Picking a crystal from crystals of space group P4/mmm by its density of states near the Fermi level

The task is to find, among 9 crystals of space group P4/mmm, one whose density of states near the Fermi level is 1.58 states/eV per atom, within 0.06 states/eV per atom. Candidates are calculated one after another with r2SCAN+SOC in the unnamed code. The geometries were taken from an earlier relaxation with PBE. Here are the candidates with their known mean atomic masses:

```
candidate  mean atomic mass (u)
Ba2ZrNbO6                 55.48
CdCuPb2O4                 81.79
Nb2CuPt                  111.11
In2CN                     63.91
HfTi3                     80.52
Sr2TiNbO6                 41.20
Sc2CN                     28.98
Ti2CuPt                   88.59
PtRh                     149.00
```

For crystals of space group P4/mmm, earlier results show that the density of states near the Fermi level is mostly higher where the mean atomic mass is higher. We let this guide the search. We start with Nb2CuPt. Its density of states near the Fermi level comes out as 1.01 states/eV per atom. That's too low, so next is a crystal with a higher mean atomic mass: PtRh, at 149.00 u. It gives 1.61 states/eV per atom. That matches the target within the tolerance. This crystal is the one we were looking for.